The question taken up next concerns Mg3GeO4 (Cm): which biaxial strain in the (010) plane gives it a minimum direct gap of 2.72 eV, to within 0.02 eV? It is settled by calculations with rev-vdW-DF2 in VASP. Calculations are available at -3, -1.5, 0, +1.5 and +3 % and at no other settings.

A first calculation is made at 0 % and returns 2.51 eV.

Because one result cannot indicate the direction, and this one lies below the target, a second point at -3 % is calculated. It comes out at 2.73 eV. The target of 2.72 eV is thereby met within the tolerance, after two runs in all.